The aim is to find the biaxial strain in the (010) plane at which BN (Fmm2) has a band gap of 3.902 eV, to within 0.010 eV. Calculations use GFN1-xTB in tblite 0.8.0. The available settings are -1.5, -0.75, 0, +0.75 and +1.5 %. No other settings can be run.

At +0.75 %, the first run gives 3.729 eV. Too low. A second run at −0.75 % is needed to see the trend. It gives 3.845 eV. Drawing a straight line through the last two results gives about −1.49 %. At −1.5 %, the nearest setting, the result is 3.907 eV. This value is within the tolerance of the target. The search took three runs in total.